**Selecting from films with (100) faces that contain phosphorus by electron affinity**

Sought: a crystal among 11 films with (100) faces that contain phosphorus with an electron affinity of 4.82 eV, to within 0.03 eV. Calculations use PBEsol in GPAW, one candidate after another. The calculations start from structures already relaxed with PBE. The following values of band gap for the candidates come from earlier calculations.

| candidate | crystal structure | film | band gap (eV) |
|---|---|---|---|
| Ga4InP5(100) | Imm2 | 7.9 Å | 1.266 |
| Ga2SbP(100) | Pmn2_1 | 6.2 Å | 0.640 |
| AlGa2SbP2(100) | I-4m2 | 8.1 Å | 0.617 |
| Ga6AsP5(100) | C2 | 17.6 Å | 0.981 |
| Na3PSe4(100) | P-42_1c | 11.1 Å | 1.442 |
| Al3Ga2As3P2(100) | Imm2 | 8.0 Å | 1.203 |
| GaAlP2(100) | P-4m2 | 5.8 Å | 0.468 |
| Al4GaP5(100) | I-4 | 8.7 Å | 0.681 |
| Ga2InAsP2(100) | Imm2 | 8.1 Å | 1.190 |
| Ga5SbP4(100) | Imm2 | 8.0 Å | 1.122 |
| Al10Ga5As9P6(100) | – | 10 Å, P at the surface | 0.788 |

Earlier results for films with (100) faces that contain phosphorus show that those with a larger band gap mostly have a smaller electron affinity, and this guides the choice. The first calculation, for Ga4InP5(100), gives 4.12 eV. That lies below the target. Choosing a smaller band gap leads to Al4GaP5(100), at 0.681 eV, which gives 4.83 eV. It is therefore the crystal that was sought, and no further candidates need checking.